**Search for a target formation energy among crystals that contain lanthanum**

Calculations with PBE in GPAW are used to identify, among 10 crystals that contain lanthanum, a crystal with a formation energy of -1.7414 eV/atom, within 0.1000 eV/atom. Candidates are taken one at a time. The volume per atom of each candidate, known from earlier calculations, is listed in the following table.

```
candidate	structure	volume per atom (Å³)
LaScO3	P3m1	14.2
LaCdGe	P-6m2	26.1
LaNiPt4	Cmmm	18.1
SrLaNiO4	Cmcm	13.2
LaCe2O3	P-3m1	16.1
LaMnFe	Imma	17.7
La2Al8Ru	P4/mmm	20.5
LaCoSO2	Pmm2	15.2
La2Be3As4	P-6m2	24.5
LaAlGe	P-6m2	23.8
```

Earlier results for crystals that contain lanthanum show that a larger volume per atom mostly goes with a higher formation energy. This tendency guided the choice of candidates. The first calculation, for La2Al8Ru, yields a formation energy of -0.3963 eV/atom. To lower the result, a candidate with a smaller volume per atom is selected: LaCoSO2 (15.2 Å³), giving -1.7359 eV/atom. This crystal is therefore the one sought.